# Tuning Co (hcp) to a target density of states near the Fermi level by way of the share of Co replaced by Pd

This search looks for the share of Co replaced by Pd that brings the density of states near the Fermi level of Co (hcp) to 1.862 states/eV per atom, within 0.050 states/eV per atom, using r2SCAN-L in VASP 6.6.1. Before these runs, all structures were relaxed using PBEsol. We can run at 0, 37.5, 50, 75 and 100 %, nothing in between.

Starting at 75 %: 1.197 states/eV per atom. This falls short, and the right direction is not yet known. A second run at 100 % gives 1.889 states/eV per atom. Close enough to 1.862 states/eV per atom, and the search stops here. An interpolation between runs puts exactly 1.862 states/eV per atom at about 99.0 %.